The goal is the strain along [111] under uniaxial stress that brings the volume per atom of Si3SnC4 (P-43m) to 11.386 Å³, within 0.020 Å³. We calculate with r2SCAN in the unnamed plane-wave code. A run is possible at -3.6, -2.4, -1.2 and 0 %, and at no setting in between or beyond.

Starting at -1.2 %, the calculation gives 11.481 Å³. So far the result is too high. Because stretching a crystal usually gives it more volume, the next run uses -2.4 % and obtains 11.379 Å³.

The result is close enough to the target, and no further run is needed. An interpolation between the runs places the exact value of 11.386 Å³ near -2.32 %.